## NiSb (NiAs type): setting the uniaxial stress by strain along [0001] under uniaxial stress

For NiSb (NiAs type), the question is which strain along [0001] under uniaxial stress gives a uniaxial stress of 2.372 GPa, to within 0.500 GPa. It is answered with LDA calculations in GPAW 26.7.0. Runs can be performed only at -3, -1.5, +1.5 and +3 %.

The search starts at -1.5 %, which gives -2.531 GPa.

With the result too low and given that more stretching needs more tensile stress, the search moves to +3 %: 4.437 GPa.

From the last two runs, a linear estimate places the target at roughly +1.7 %. The run at +1.5 %, the nearest setting, yields 2.320 GPa.

That is close enough to 2.372 GPa, and the search finishes here.